Locating the strain along [100] under uniaxial stress at which TaNbV2O8 (C2/m) attains a given transverse strain

The aim of this series is to determine at which strain along [100] under uniaxial stress the transverse strain of TaNbV2O8 (C2/m) reaches -1.149 %, within 0.100 %. Calculations with PBE in VASP are used to answer this. Calculations can be carried out only at the following settings: -3, -1.5, +1.5 and +3 %.

The initial run was made at -3 % and produced 1.103 %. Because a crystal that is stretched in one direction usually shrinks across it, a value that is too high indicates which side of the range to pursue. The run at +1.5 % was chosen on that basis and yields -0.571 %. On a straight-line estimate through the last two results, the target lies at about +3.1 %. The next run was therefore made at +3 %, the nearest possible setting, and gave -1.128 %. The search is therefore complete, having required three runs in total.